Target: a volume per atom of 11.06 Å³ for Hf3NbO8 (Pmm2), within 0.01 Å³. Setting: strain along [001] under uniaxial stress. Method: PBE in VASP 6.6.1. Calculations are available only at -2.25, -1.5, -0.75 and 0 %.

Run one uses 0 % and gives 11.13 Å³.

Because stretching a crystal usually gives it more volume, a result that is too high points to -0.75 %. That setting gives 11.06 Å³.

The target is reached within the tolerance. In total, two runs were made.